Finding the share of Sn replaced by C that sets the gap between filled and empty levels of Si2Sn (Cm)

This search finds the share of Sn replaced by C for which the gap between filled and empty levels of Si2Sn (Cm) equals 0.00 eV within 0.02 eV. Calculations: mBJ, VASP. Before the calculations, the structures were relaxed with r2SCAN. Calculations exist for 0, 8.33, 12.5 and 25 % and for no other settings.

We start at 0 %. The result is 0.76 eV. The first run used an end setting and gave a value that was too high. Only settings on one side remain. The next is 12.5 %, which gives 0.06 eV.

That is closer, but not there yet. Going further, to 25 %, gives 0.00 eV. The value is close enough. The search ends after three runs.